We search 9 crystals of space group P3m1 for an effective hole mass of 0.381 mₑ, within 0.010 mₑ, calculating one candidate at a time with r2SCAN in GPAW. Earlier calculations tell us the minimum direct gap of all the candidates. Let us write them down.

```
candidate	minimum direct gap (eV)
MgPb2Se2S	1.053
BePb2SeS2	1.497
AlBP2	1.178
Zn2Cd4Se3S3	1.216
ZnCd2HgSe4	0.587
MgCd2Se2S	1.359
Al3As2P	2.731
Zn2BeS3	3.398
MgPbTeSe	2.080
```

Earlier results for crystals of space group P3m1 show that those with a larger minimum direct gap mostly have a larger effective hole mass. We use that to pick which candidate to try.

The first candidate is MgCd2Se2S, which gives 0.579 mₑ.

That lands too high. We choose ZnCd2HgSe4, which has a smaller minimum direct gap of 0.587 eV, and get 0.194 mₑ.

We take a linear estimate through the last two results: a minimum direct gap of about 0.962 eV. The best match left is MgPb2Se2S, at 1.053 eV, which gives 0.232 mₑ.

Since we're below the target, we try Zn2Cd4Se3S3, with its larger minimum direct gap of 1.216 eV. It gives 0.378 mₑ.

That is the one we want, so we stop the search after four runs.